A screen of crystals of three elements for a chosen minimum direct gap

Using HSE06 in VASP, we calculate the minimum direct gap of 13 crystals of three elements one by one until a value of 4.855 eV, within 0.100 eV, is found. As a starting point, the table below gives the mean nearest-neighbour distance of each candidate, taken from earlier calculations.

| candidate | mean nearest-neighbour distance (Å) |
|---|---|
| Na3AsSe4 (I-43m) | 2.5857 |
| HfIrSb (half-Heusler) | 2.7146 |
| GaIn6Sb7 (R3) | 2.7717 |
| AlAgTe2 (P3m1) | 2.7583 |
| ZrSiS4 (I4_1/amd) | 2.1998 |
| Al2InAs3 (I-4m2) | 2.4929 |
| Al2GaP3 (Imm2) | 2.3667 |
| ZnBeSe2 (I-42d) | 2.2959 |
| Si5SnN8 (Pm) | 1.7450 |
| AgBiSe2 (R3m) | 2.6982 |
| ZnSiN2 (Pna2_1) | 1.8121 |
| LaLuSe3 (Pnma) | 2.8122 |
| Zn3Se2S (P3m1) | 2.4064 |

Earlier results for crystals of three elements show a tendency for the minimum direct gap to be smaller when the mean nearest-neighbour distance is larger. This is used to guide the selection.

A first calculation for Na3AsSe4 yields 1.651 eV.

Because this is too low, the search moves to Si5SnN8, a crystal with a smaller mean nearest-neighbour distance of 1.7450 Å. Its result is 4.832 eV.

With this result, the crystal sought has been found, after two runs in total.